The question is which of 12 crystals that contain bromine reaches a maximum zone-centre phonon frequency without LO shift of 276 cm⁻¹ to within 20 cm⁻¹. Candidates are calculated one after another with SevenNet-l3i5 in SevenNet 0.13.0. The table below lists the volume per atom of each candidate, taken from earlier calculations.

```
candidate           volume per atom (Å³)
ZnBe2Br6 (C222)                   35.578
Na2AgSbBr6 (Fm-3m)                35.001
Cu2H3BrO3 (R-3m)                  11.438
Li5Br4Cl (I4/mmm)                 20.306
Tl6Br5Cl (C2/m)                   32.775
Cu4BrN (P-43m)                    18.005
CoHgAsBr (P3m1)                   23.706
Cs3LuBr6 (Fm-3m)                  46.757
Na2TaBr6 (Fm-3m)                  31.733
VCu2BrN2 (P-6m2)                  12.134
Cu2BrCl (P3m1)                    21.386
Cs2RbBr3 (I4/mmm)                 48.462
```

Earlier results for crystals that contain bromine show that those with a larger volume per atom mostly have a lower maximum zone-centre phonon frequency without LO shift. This guides the choice of candidates. VCu2BrN2 is calculated first, giving a maximum zone-centre phonon frequency without LO shift of 512 cm⁻¹. This is too high, so a crystal with a larger volume per atom is taken next: Cu4BrN, with 18.005 Å³. It gives 450 cm⁻¹. Estimate (straight line through the last two results): volume per atom about 34.482 Å³. Nearest remaining: Na2AgSbBr6 (35.001 Å³). Result: 171 cm⁻¹. The last two results, taken on a straight line, point to a volume per atom of about 28.605 Å³. The next candidate is therefore Na2TaBr6 (31.733 Å³), giving 211 cm⁻¹. On a linear estimate the target corresponds to a volume per atom of about 26.423 Å³. Among those left, CoHgAsBr lies closest with 23.706 Å³. Its result is 272 cm⁻¹. This crystal is therefore the one sought, and no further candidates are examined.